There are 13 crystals that contain arsenic to choose from. The aim is a maximum zone-centre phonon frequency without LO shift of 207 cm⁻¹, within 10 cm⁻¹. Candidates are calculated one after the other with PET-OMAD-S in UPET 0.3.1. We begin with known results. Earlier calculations provide the mean nearest-neighbour distance of each candidate, as listed below.

```json
[
  {"candidate": "Sc2Ta2GaAs", "structure": "F222", "mean nearest-neighbour distance (Å)": 2.70},
  {"candidate": "In6AsP5", "structure": "Pm", "mean nearest-neighbour distance (Å)": 2.55},
  {"candidate": "Al3Sb2As", "structure": "P3m1", "mean nearest-neighbour distance (Å)": 2.56},
  {"candidate": "BiAs", "structure": "R3m", "mean nearest-neighbour distance (Å)": 2.82},
  {"candidate": "Nb3AsP2", "structure": "Cm", "mean nearest-neighbour distance (Å)": 2.53},
  {"candidate": "In4AsP3", "structure": "R3m", "mean nearest-neighbour distance (Å)": 2.55},
  {"candidate": "AlInBiAs", "structure": "R3m", "mean nearest-neighbour distance (Å)": 2.58},
  {"candidate": "CuAgAs2S2", "structure": "Pmn2_1", "mean nearest-neighbour distance (Å)": 2.30},
  {"candidate": "In7Sb5As2", "structure": "R3m", "mean nearest-neighbour distance (Å)": 2.75},
  {"candidate": "BSbAsP", "structure": "R3m", "mean nearest-neighbour distance (Å)": 2.14},
  {"candidate": "BaHg2As2", "structure": "I4/mmm", "mean nearest-neighbour distance (Å)": 2.89},
  {"candidate": "Al2InBiAs2", "structure": "P3m1", "mean nearest-neighbour distance (Å)": 2.56},
  {"candidate": "Al2SbAs", "structure": "P3m1", "mean nearest-neighbour distance (Å)": 2.52}
]
```

For crystals that contain arsenic, earlier results indicate that the mean nearest-neighbour distance and the maximum zone-centre phonon frequency without LO shift tend to move in opposite directions. This informs which candidate to try. A first calculation, for CuAgAs2S2, gives a maximum zone-centre phonon frequency without LO shift of 376 cm⁻¹. Too high. We move to a larger mean nearest-neighbour distance and select Nb3AsP2, with 2.53 Å. There the value is 393 cm⁻¹. The rule of thumb fails for Nb3AsP2. Its result lies further from the target. So the mean nearest-neighbour distance is only a partial guide, and the search continues. Since the value is too high, In7Sb5As2 is calculated next for its larger mean nearest-neighbour distance of 2.75 Å. The result is 206 cm⁻¹. The result matches the target of 207 cm⁻¹. This crystal is the one sought.